Objective: an estimated Vickers hardness of 6 GPa ± 1 GPa among 8 crystals that contain nitrogen. Method: r2SCAN in the unnamed plane-wave code, one candidate per run. The formation energy of each candidate is known from earlier calculations and is listed below.

| candidate | formation energy (eV/atom) |
|---|---|
| Al5AsP3N (Imm2) | -0.717 |
| AlGa3In2N6 (P3m1) | -0.532 |
| Si3N4 (I-43d) | -1.183 |
| InN (zinc blende) | -0.085 |
| Sn3N4 (P6_3/m) | 0.210 |
| Al2Ga3InN6 (P31m) | -0.879 |
| Si3N4 (P6_3/m) | -1.283 |
| Ga2InN3 (Imm2) | -0.431 |

The choice of candidates follows a trend seen earlier for crystals that contain nitrogen. Where the formation energy is higher, the estimated Vickers hardness is mostly lower.

Starting with Si3N4 (I-43d), the calculated estimated Vickers hardness is 25 GPa. This is too high, so a crystal with a higher formation energy is next: Sn3N4, with 0.210 eV/atom. It gives 6 GPa. The value agrees with 6 GPa within tolerance, which identifies this crystal as the one being searched for.